## Finding a crystal with a chosen static permittivity among crystals of space group Cc that contain selenium

We have 8 crystals of space group Cc that contain selenium, and we want to find one with a static permittivity of 13.2, within 0.2. The static permittivity is calculated with r2SCAN in the unnamed code, one candidate at a time. The following table gives one value per candidate: its band gap, as found in earlier calculations.

| candidate | band gap (eV) |
|---|---|
| In2Se3 | 1.489 |
| Ga2TeSeS | 2.255 |
| In2SeS2 | 1.935 |
| MgZnSeS | 2.922 |
| Ca2MgSe3 | 3.498 |
| MgCd2Se3 | 1.742 |
| BeCd2Se3 | 1.777 |
| MgZnTeSe | 2.372 |

When we choose among the candidates, a pattern from earlier results helps. In crystals of space group Cc that contain selenium, those with a larger band gap mostly have a lower static permittivity.

We begin the search with BeCd2Se3. The result is 9.8.

Since the value is too low, a crystal with a smaller band gap is chosen next. This is In2Se3, with 1.489 eV, and it gives 13.2.

This matches the target of 13.2, so this crystal is the one we were looking for. The search took two runs.